Using rev-vdW-DF2 in VASP 6.6.1, we look for the pressure at which the mean nearest-neighbour distance of ReWS4 (P2_1/m) comes to 2.3946 Å, with a tolerance of 0.0004 Å. Only the settings 0, 1, 2 and 3 GPa are open to us for calculations.

We start at 0 GPa and obtain 2.3974 Å. So far the result is too high. We know that pressure usually brings the atoms closer together. This points to 1 GPa, which yields 2.3945 Å. The result falls within the tolerance, so no further run is needed.